# Finding the biaxial strain in the (0001) plane that gives Nb4BPTe2 (P-3m1) a chosen strain normal to the plane

Our question: at what biaxial strain in the (0001) plane does the strain normal to the plane of Nb4BPTe2 (P-3m1) reach 1.630 %, within 0.100 %? We answer it with PET-OMat-S calculations in UPET 0.3.1. The answer must come from the settings we can actually run. Those are -1.5, -0.75, +0.75 and +1.5 %, and only those.

First try: −0.75 %. This gives 0.811 %.

So far the value is too low. Since a crystal that is stretched in a plane usually gets thinner across it, the search moves to −1.5 %. That run gives 1.594 %.

The result lies within the tolerance. The search is over after two runs.